**Finding the pressure that gives NaZnHCl2 (Pmmm) a target volume per atom**

At which pressure does the volume per atom of NaZnHCl2 (Pmmm) come to 15.8 Å³, within 0.2 Å³? To answer this, PBE calculations are run in GPAW 26.7.0 at several settings. Only the settings 0, 5, 10, 15 and 20 GPa can be computed.

At 0 GPa, the first calculation gives 17.6 Å³. A result that is too high can be corrected with a known relation, namely that pressure lowers the volume per atom. Following it, the search continues at 10 GPa, which gives 14.8 Å³.

The last two results define a straight line that reaches the target at about 6.4 GPa. Since the closest setting available is 5 GPa, the next run uses it and gives 15.9 Å³. At 5 GPa the value is 15.9 Å³, which is within the tolerance. The search is complete after three runs.

For reference, the following table gives each run in sequence, as it was performed.

| pressure (GPa) | volume per atom (Å³) |
|---|---|
| 0 | 17.6 |
| 10 | 14.8 |
| 5 | 15.9 |